Which of the crystals of four elements has the minimum direct gap we want?

Here we have 9 crystals of four elements, and we look for one with a minimum direct gap of 3.58 eV, within 0.10 eV. The minimum direct gap is calculated for one candidate at a time with PW91 in GPAW 26.7.0. Before these calculations, the crystal structures had been relaxed with a different method, PBEsol. The table below lists the mean atomic mass of each candidate, which we already know.

| candidate | structure | mean atomic mass (u) |
|---|---|---|
| LaTaSi2O8 | I-4m2 | 42.0 |
| AlGaInP3 | Imm2 | 50.7 |
| Y2HfTiO7 | Cm | 46.9 |
| ZrSnPb2O6 | P4/mmm | 72.0 |
| HfSiSn2O8 | P2/m | 47.7 |
| NaLiBi2O6 | R32 | 54.4 |
| Ga4SbAsP2 | Pmm2 | 67.2 |
| Li2TaVO6 | R-3 | 34.2 |
| MgZrAl2O6 | Imm2 | 26.5 |

For crystals of four elements, a higher mean atomic mass mostly goes with a smaller minimum direct gap, as earlier results show. That helps us decide which candidate to try.

The first candidate is ZrSnPb2O6, which gives 2.44 eV. That is too low, so next we try a crystal with a lower mean atomic mass: NaLiBi2O6, whose mean atomic mass is 54.4 u. It gives 0.65 eV. The value for NaLiBi2O6 went the wrong way, even though its mean atomic mass suggested otherwise. So the mean atomic mass is not all that counts, and we continue. To bring the value up, we go to a crystal with a lower mean atomic mass: MgZrAl2O6, at 26.5 u. This gives 3.62 eV. So this is the crystal we were looking for, and the search stops here after three runs.